Finding the strain along [110] under uniaxial stress that gives Sr3Hf2O7 (I4/mmm) a target density

The question is which strain along [110] under uniaxial stress gives Sr3Hf2O7 (I4/mmm) a density of 6.735 g/cm³, within 0.005 g/cm³. Runs at several settings with CHGNet 0.3.0 in the chgnet package answer it. For reference, the available settings are -2.4, -1.2, 0, +1.2 and +2.4 %, and no others.

At 0 %, the first calculation yields 6.764 g/cm³. It is known that stretching a crystal usually lowers its density. With the current value too high, the next setting to try is +1.2 %, which yields 6.738 g/cm³. The value is now close enough to 6.735 g/cm³, and the search ends after two runs.